**Finding the pressure that gives HfSeS (P3m1) a chosen band gap**

The aim is to find the pressure at which HfSeS (P3m1) has a band gap of 0.796 eV, to within 0.009 eV. Each trial setting is calculated with r2SCAN using GPAW. All calculations start from structures previously relaxed with PBE+D3(BJ). Runs are available at 0, 0.5, 1 and 2 GPa and at no other settings.

The first run, at 2 GPa, gives 0.679 eV. With the starting setting at the edge of what is available and its result below the target, the search can only proceed in one direction. It moves to 1 GPa, where the calculation returns 0.792 eV. The result is close enough to the target of 0.796 eV, and no further runs are needed.